**Picking from films that contain chlorine by ionisation energy**

Search among 11 films that contain chlorine for an ionisation energy of 6.96 eV, tolerance 0.05 eV. Each candidate run separately with PBEsol in VASP. Each candidate already has a calculated band gap. The values are below.

\begin{tabular}{lrrr}
\hline
candidate & crystal structure & film & band gap (eV) \\
\hline
Cs2TiBr2Cl4(110) & Imm2 & 18.0 Å & 1.7 \\
LaCN2Cl(010) & P2\_1/m & 4.0 Å & 3.7 \\
Rb2TiCl6(111) & Fm-3m & 11.4 Å & 2.2 \\
Na5BrCl4(11-20) & R-3m & 8.0 Å & 4.1 \\
Cu2BrCl(010) & Pmc2\_1 & 6.6 Å & 1.3 \\
Mg3H2Cl2F2(100) & – & 7 Å, F at the surface & 4.6 \\
LaClO(100) & P4/nmm & 4.1 Å & 4.7 \\
CsRbCl2(110) & P4/mmm & 6.7 Å & 4.6 \\
Tl2BrCl(11-20) & R-3m & 4.5 Å & 3.6 \\
CsLi2Cl3(110) & Cmcm & 7.3 Å & 5.4 \\
PbClF(100) & P4/nmm & 6.1 Å & 3.3 \\
\hline
\end{tabular}

For films that contain chlorine, a larger band gap mostly goes with a higher ionisation energy. That is from earlier results. We use it to pick the next candidate.

First calculation, Na5BrCl4(11-20): 6.11 eV. Too low a result points to a larger band gap, and CsLi2Cl3(110), at 5.4 eV, is calculated next, yielding 6.93 eV. This is the one. We stop here.